Using WC in Quantum ESPRESSO, we calculate the mean nearest-neighbour distance of MgZnO2 (P4/mmm) at several values of the biaxial strain in the (001) plane until it reaches 2.087 Å, within 0.002 Å. Calculations are available only at 0, +1, +2 and +3 %, so the answer has to be chosen from among these settings.

Starting at 0 %, the result is 2.122 Å. We started at one end of the available settings, and the value there is too high. Only the settings on the opposite side can help, so the next run uses +1 % and yields 2.104 Å.

Taking the last two runs as points on a straight line puts the target at roughly +1.9 %. Running at +2 %, as near to that as the settings allow, gives 2.087 Å. That is close enough to the target, and the search is complete after three runs.